**Finding a target defect formation energy among point defects in crystals that contain titanium**

The question was which of 13 point defects in crystals that contain titanium had a defect formation energy of 2.870 eV, within 0.700 eV. It was answered by PBEsol calculations in the unnamed plane-wave code, one candidate after another.

The table below lists the maximum shift of a host atom of the candidates, taken from earlier calculations.

| candidate | crystal structure | defect | max. shift of a host atom (Å) |
|---|---|---|---|
| Hf2TiC3 | I4/mmm | C interstitial, cell of 31 atoms | 0.353 |
| Ti2AlCuO6 | R3 | O vacancy (site 1 of 2), cell of 39 atoms | 0.857 |
| HfTiO4 | Pc | Ti vacancy, cell of 23 atoms | 0.566 |
| HfTi2WO8 | Pmm2 | Ti vacancy (site 2 of 2), cell of 23 atoms | 0.716 |
| Ti3CN2 | Immm | C vacancy, cell of 29 atoms | 0.115 |
| Ti4NbN5 | R-3m | Ti-on-Nb antisite, cell of 40 atoms | 0.054 |
| Sr2ZrTiO6 | I4/m | Zr vacancy, cell of 39 atoms | 0.618 |
| Hf2Ti3C2N3 | R3m | Ti vacancy (site 3 of 3), cell of 39 atoms | 0.093 |
| TiO | C2/m | Ti vacancy (site 2 of 3), cell of 29 atoms | 0.108 |
| ZrHf2TiC2N2 | P4/mmm | C vacancy, cell of 31 atoms | 0.111 |
| TiSiN2O | Cc | O vacancy, cell of 39 atoms | 0.287 |
| TiTaAl3Ag3 | Pmm2 | Al-on-Ti antisite, cell of 32 atoms | 0.251 |
| HfTiSi2Ge2 | F222 | Si vacancy, cell of 35 atoms | 0.069 |

Earlier results for point defects in crystals that contain titanium showed that those with a larger maximum shift of a host atom mostly had a higher defect formation energy. This guided the choice of candidates.

First, the C vacancy in ZrHf2TiC2N2 was calculated, giving 1.485 eV.

The result was below the target, and the next candidate was chosen with a larger maximum shift of a host atom. This was the C vacancy in Ti3CN2 (0.115 Å), which gave 0.814 eV.

The result for the C vacancy in Ti3CN2 moved away from the target, against the rule of thumb, so the maximum shift of a host atom was not all that mattered. The search continued. Since the value was too low, the Al-on-Ti antisite in TiTaAl3Ag3 was calculated next, as its maximum shift of a host atom of 0.251 Å was larger. The result was -0.186 eV.

Against expectation from the maximum shift of a host atom, the result for the Al-on-Ti antisite in TiTaAl3Ag3 moved away from the target. The search continued with other candidates. Being too low, this pointed to a crystal with a larger maximum shift of a host atom. The choice was the C interstitial in Hf2TiC3, with 0.353 Å, and it gave 2.678 eV.

The search ended here, since this crystal was the one being looked for.